### The share of In replaced by Al at which InN (zinc blende) reaches a target Young's modulus

Runs with PBEsol in VASP 6.6.1 are used to determine the share of In replaced by Al at which InN (zinc blende) has a Young's modulus of 206 GPa, within 6 GPa. Results can only be obtained for 25, 50, 75 and 100 %.

The first run, at 100 %, gives 300 GPa.

A value above the target from the first run, taken at an end of the range, leaves only one direction open. Next in that direction is 75 %, with a result of 246 GPa.

A straight line through the last two runs reaches the target at about 56 %. The nearest available setting is 50 %, which gives 204 GPa.

That is close enough to the target of 206 GPa, and the search stops after three runs.